Which of the crystals of space group P-1 has the wanted volume per atom

We look among 12 crystals of space group P-1 for one with a volume per atom of 35.10 Å³, within 1.00 Å³. Each candidate is calculated separately with PBE in the unnamed plane-wave code.

As a guide we use the mean atomic mass, known for all candidates and listed below.

```json
[
  {"candidate": "Bi6Te", "mean atomic mass (u)": 197.35},
  {"candidate": "BeTeS4", "mean atomic mass (u)": 44.14},
  {"candidate": "AlGeSbH2", "mean atomic mass (u)": 44.68},
  {"candidate": "PtSe2", "mean atomic mass (u)": 117.67},
  {"candidate": "VAl4N5", "mean atomic mass (u)": 22.89},
  {"candidate": "B2C", "mean atomic mass (u)": 11.21},
  {"candidate": "I", "mean atomic mass (u)": 126.90},
  {"candidate": "CaB6", "mean atomic mass (u)": 14.99},
  {"candidate": "Se", "mean atomic mass (u)": 78.97},
  {"candidate": "NaLaMnMoO6", "mean atomic mass (u)": 40.88},
  {"candidate": "YAuC2N2", "mean atomic mass (u)": 56.32},
  {"candidate": "Sb", "mean atomic mass (u)": 121.76}
]
```

Among crystals of space group P-1, a higher mean atomic mass has so far mostly gone with a larger volume per atom. This guides the choice of the next candidate.

The first calculation, for B2C, gives 7.62 Å³.

As the value falls short of the target, the next candidate is chosen with a higher mean atomic mass. This is Sb (121.76 u), which yields 34.90 Å³.

We have found the crystal we were looking for, after two runs.